## Tuning the transverse strain of TaW (Cmmm) by strain along [100] under uniaxial stress

To pin down the strain along [100] under uniaxial stress at which TaW (Cmmm) had a transverse strain of −0.708 %, within 0.090 %, a series of PBEsol runs was made in CP2K. Only a fixed set of settings was available for the simulations: -3, -1.5, +1.5 and +3 %.

A first calculation at +1.5 % yielded −0.500 %.

With the current value too high, the search drew on a basic fact: a crystal that is stretched in one direction usually shrinks across it. Following it, the next run was made at +3 % and gave −0.950 %. No setting hit the mark. The neighbours +1.5 % and +3 % bracketed −0.708 %, yet both missed by more than the tolerance allowed. Of the two, +1.5 % came closest, with −0.500 %, and a straight line through both results crossed the target near +2.2 %.